Using HSE06 in the unnamed plane-wave code, I searched 10 crystals of space group P-4m2 for a bulk modulus of 94 GPa, within 4 GPa, one calculation at a time. Earlier calculations already give the mean nearest-neighbour distance of each candidate, and I have collected them in the table below.

```
candidate   mean nearest-neighbour distance (Å)
ZnGeP2                                   2.3535
ZrTiNi2Ge2                               2.4691
MgCdS2                                   2.4784
MgCdTe2                                  2.8097
Zn2SeO                                   2.1842
Cd2SeO                                   2.3844
Al3CuP2Se2                               2.3890
MgCdSe2                                  2.6003
Ti2NiPtGe2                               2.4694
ZnSiP2                                   2.2967
```

For crystals of space group P-4m2, earlier results show a clear tendency: a larger mean nearest-neighbour distance mostly comes with a lower bulk modulus. I let this guide the choice.

First up is MgCdSe2, with a bulk modulus of 49 GPa. That is too low, so next comes a crystal with a smaller mean nearest-neighbour distance: Al3CuP2Se2, with 2.3890 Å. It gives 78 GPa. The linear estimate from the last two results is a mean nearest-neighbour distance of about 2.2724 Å. ZnSiP2, with 2.2967 Å, is nearest among those left and gives 93 GPa. That value is what I was looking for, so the search ends with this crystal.